The question for this part of the work was at what pressure the band gap of KScTi2O6 (Pmm2) comes to 2.952 eV, within 0.005 eV. We answered it with PBEsol calculations in VASP 6.6.1. Our runs are restricted to 0, 5, 10 and 15 GPa, which means any answer must come from among these points.

At 0 GPa, the first calculation returned 2.941 eV.

Since the first result was too low and had come from a setting at the edge of the range, every remaining candidate lay on a single side of it. The search moved to 5 GPa, and this run gave 2.954 eV.

Since this is within the tolerance, the search was complete.